Finding the pressure that gives NbWMo2S8 (Pmm2) a target mean nearest-neighbour distance

The aim is to find the pressure that brings the mean nearest-neighbour distance of NbWMo2S8 (Pmm2) to 2.3900 Å, within 0.0009 Å. Each run is a PBE+D3(BJ) calculation in VASP. For reference, the available settings are 0, 1.5, 3 and 6 GPa, and no others.

We begin at 1.5 GPa, which gives 2.4033 Å. A value that is too high calls for a change of setting, and pressure usually brings the atoms closer together. The next choice is 3 GPa, with a result of 2.3986 Å.

A linear estimate based on the two most recent runs points to about 5.7 GPa. Running at the nearest setting, 6 GPa, gives 2.3898 Å. The value is now close enough to 2.3900 Å, and the search ends after three runs.

Each run mentioned above is listed here, from first to last.

```
pressure (GPa)  mean nearest-neighbour distance (Å)
1.5                                          2.4033
3                                            2.3986
6                                            2.3898
```